Which of 10 crystals that contain potassium has a shear modulus of 3.64 GPa, within 0.60 GPa? We calculate the shear modulus for one candidate at a time, with PET-OMat-S in UPET.

Here is the volume per atom of each candidate, as known from earlier calculations.

| candidate | structure | volume per atom (Å³) |
|---|---|---|
| KScI2N2 | P4/mbm | 31.5 |
| Rb2K2PCl | R-3m | 43.4 |
| KBiO3 | cubic perovskite | 15.8 |
| KEuAu2As2 | P-3m1 | 26.2 |
| K2ReI6 | Fm-3m | 42.4 |
| K3TeF | Pm-3m | 30.3 |
| K2Mg2BiSb | P4mm | 33.7 |
| K3SeF | Pm-3m | 27.7 |
| K2NaAlAs2 | Ibam | 28.0 |
| KMgAs | P6_3mc | 33.6 |

Among crystals that contain potassium, a larger volume per atom mostly goes with a lower shear modulus, as earlier results show. This guides our next pick. KScI2N2 goes first. It gives 10.07 GPa. We need a lower value, so we move to a larger volume per atom. K2Mg2BiSb has 33.7 Å³ and gives 12.80 GPa. K2Mg2BiSb breaks the rule of thumb. Its result moves away from the target. The volume per atom alone does not decide. We continue. We need a lower value, so we move to a larger volume per atom. K2ReI6 has 42.4 Å³ and gives 3.31 GPa. This crystal meets the target. No further calculation is needed.